Out of 10 crystals of space group P3m1, one with a minimum direct gap of 1.0 eV is sought, within 0.1 eV. Each candidate is calculated in turn with PBEsol in VASP.

Previous calculations provide the volume per atom for all candidates:

| candidate | volume per atom (Å³) |
|---|---|
| Pb2SbI | 39.5 |
| Mg2Zn4Te3S3 | 24.8 |
| Zn3Pb3Se5S | 28.1 |
| YAgSO | 21.8 |
| CuAgI2 | 29.6 |
| ZrHfSnPb3O9 | 14.1 |
| ZnHgPbS3 | 25.6 |
| TiZnN2 | 10.5 |
| SrTiO3 | 12.3 |
| LaAlGaSb3 | 33.7 |

Earlier results for crystals of space group P3m1 show that those with a larger volume per atom mostly have a smaller minimum direct gap. This guides the choice of the next candidate. For a start, Zn3Pb3Se5S is taken. Its minimum direct gap is 0.7 eV. That is too low, so the next candidate has a smaller volume per atom: ZnHgPbS3, with 25.6 Å³. It gives 0.7 eV. Too low. The search moves to a smaller volume per atom and takes YAgSO (21.8 Å³). Its result is 1.0 eV. That matches the target of 1.0 eV, so this is the crystal sought. The search stops here.